Dependence of the surface energy of TiSiC2 (P3m1) on thickness of a film with (11-20) faces

This section determines the thickness of a film with (11-20) faces for which the surface energy of TiSiC2 (P3m1) is 2.229 J/m² within 0.009 J/m². All runs use PBEsol in GPAW 26.7.0. Runs are available at 4.9, 6.5, 8.1 and 9.7 Å and at no intermediate or further settings.

A first run at 8.1 Å results in 2.078 J/m².

Because the value is too low and one point does not give the direction, the next run is at 4.9 Å. The result is 2.230 J/m². This is within the tolerance, so the search ends after two runs.